# Finding the biaxial strain in the (0001) plane that gives CuSn (NiAs type) a target basal-plane product of resistivity and mean free path

The target is a basal-plane product of resistivity and mean free path of 8.549 ×10⁻¹⁶ Ω m² for CuSn (NiAs type), within 0.020 ×10⁻¹⁶ Ω m². We calculate with PBEsol in VASP to locate the biaxial strain in the (0001) plane that gives it. Runs are available at -2.4, -1.2, 0, +1.2 and +2.4 % and at no other setting.

Our first run uses 0 % and returns 8.436 ×10⁻¹⁶ Ω m².

This is too low, and one run does not show which way to go, so we try +1.2 % next. It gives 8.481 ×10⁻¹⁶ Ω m².

The last two runs define a straight line that hits the target at about +3.0 %. We calculate at the nearest available setting, +2.4 %, which gives 8.544 ×10⁻¹⁶ Ω m².

The value is close enough to the target, so the search concludes after three runs.